Suppose we need the band gap of Ge3SnO8 (Immm) to be 3.06 eV, within 0.01 eV. We find the strain along [010] under uniaxial stress that achieves this by calculating with HSE06@PBE in GPAW 26.7.0 at one setting after another. Keep in mind that a different method, PBEsol, was used to relax the crystal structures before these calculations were done. Keep in mind that the search is limited to the settings -0.8, 0, +0.8 and +1.6 %, because runs can only be carried out at these.

A first run at 0 % returns 3.00 eV. The result lies below the target, but from a single run the right direction is unknown. A run at −0.8 % gives 3.06 eV. This meets the target within the tolerance, and the search stops here. All together, two runs were made.